The search described here concerns the biaxial strain in the (010) plane at which the density of Hg2SeS (Cm) attains 7.774 g/cm³, allowing a deviation of 0.008 g/cm³. It relies on calculations with PBEsol, run in Quantum ESPRESSO. Calculations can be performed only at the following settings: 0, +0.8, +1.6 and +2.4 %.

An initial calculation at 0 % yields 7.830 g/cm³. It is known that stretching a crystal usually lowers its density. As the value at this stage is too high, the search proceeds to +1.6 %, which gives 7.724 g/cm³. A straight line through the last two runs reaches the target at about +0.85 %. The nearest available setting is +0.8 %, which gives 7.777 g/cm³. The result is therefore close enough to the target of 7.774 g/cm³, and the search ends after three runs.

The table that follows lists each run in the order in which it was made.

| strain (%) | density (g/cm³) |
|---|---|
| 0 | 7.830 |
| 1.6 | 7.724 |
| 0.8 | 7.777 |